### Share of Al replaced by Ga needed to reach a target volume per atom in Al2PN (P3m1)

For Al2PN (P3m1), the question is which share of Al replaced by Ga gives a volume per atom of 15.43 Å³, within 0.02 Å³. Calculations with PBEsol, run in the unnamed code, are used to answer it. Keep in mind that runs exist only for 0, 25, 50, 75 and 100 %, so the answer must be one of these settings.

Run one is made at 25 %. It gives 15.18 Å³.

The value falls short of the target, but from one run the direction cannot be known. A second run at 75 % gives 15.47 Å³.

Since the target falls between the values at 25 % and 75 %, we try 50 %, which lies between them, and obtain 15.43 Å³.

That result is close enough to the target of 15.43 Å³, and no further runs are needed.